## Searching among crystals of four elements for a target maximum zone-centre phonon frequency without LO shift

Goal: find which of 9 crystals of four elements has a maximum zone-centre phonon frequency without LO shift of 618.00 cm⁻¹, within 20.00 cm⁻¹. We calculate the maximum zone-centre phonon frequency without LO shift one candidate at a time with SevenNet-l3i5 in SevenNet 0.13.0. From earlier calculations we already know the bulk modulus for every candidate. Here they are:

\begin{tabular}{lr}
\hline
candidate & bulk modulus (GPa) \\
\hline
GdCdHgPt (F-43m) & 75 \\
SrSc2HfGe2 (I4mm) & 63 \\
Al4CoNi2Cu (Pmmm) & 158 \\
Ta2NbV2C5 (Immm) & 300 \\
Ba3ZrSn2O9 (P-3m1) & 145 \\
Mn6CoIrN2 (Fm-3m) & 119 \\
MgZn2CdSe4 (P3m1) & 48 \\
GePbSeS (P4/mmm) & 56 \\
MgPbSeS (R3m) & 53 \\
\hline
\end{tabular}

For crystals of four elements, past results show bulk modulus and maximum zone-centre phonon frequency without LO shift mostly rising together: a higher bulk modulus, a higher maximum zone-centre phonon frequency without LO shift. That steers the search.

1. First candidate: SrSc2HfGe2, with a maximum zone-centre phonon frequency without LO shift of 254.92 cm⁻¹.
2. Too low, so we chose Ba3ZrSn2O9, with a higher bulk modulus of 145 GPa. It gives 742.20 cm⁻¹.
3. From a straight line through the last two results, we'd want a bulk modulus near 124 GPa. Mn6CoIrN2 comes nearest (119 GPa) and gives 625.12 cm⁻¹.

This one fits 618.00 cm⁻¹ within the tolerance, so the search ends here after three runs.